## Selecting one of the sheets that contain selenium by its minimum direct gap

The problem is to find which of 12 sheets that contain selenium has a minimum direct gap of 2.5 eV, within 0.1 eV. The minimum direct gap is calculated with LDA in SIESTA, for one candidate at a time.

We begin from the values of mean nearest-neighbour distance found in earlier calculations, which are given for each candidate in the table.

| candidate | form | mean nearest-neighbour distance (Å) |
|---|---|---|
| Ga2TeSe | turned 180°, Te over a hollow | 2.4909 |
| SnSe2 | 4 layers | 2.7279 |
| Sb2Te2Se | 3 layers | 2.9551 |
| HfPtSe3S | 2 layers | 2.4848 |
| As2Se3 | 3 layers | 2.6730 |
| PtSeS | 2 layers | 2.4171 |
| WSe2 | single layer | 2.5360 |
| HfSe2 | 4 layers | 2.6401 |
| Ga2SeS | single layer | 2.3885 |
| GaInTeSe | 2 layers | 2.5997 |
| WMoSe2S2 | single layer | 2.4321 |
| PtSe2 | turned 180°, Se over a deeper Se | 2.5151 |

Since earlier results for sheets that contain selenium show that a larger mean nearest-neighbour distance mostly accompanies a smaller minimum direct gap, we let the mean nearest-neighbour distance guide the choice.

Starting with HfPtSe3S, we obtain 0.5 eV.

Since the value is too low, the next candidate should have a smaller mean nearest-neighbour distance. We choose PtSeS (2.4171 Å), which gives 0.9 eV.

The value lies below the target, which points to a crystal with a smaller mean nearest-neighbour distance. For Ga2SeS, with 2.3885 Å, the result is 2.5 eV.

This meets the requirement, and the search is complete after three runs.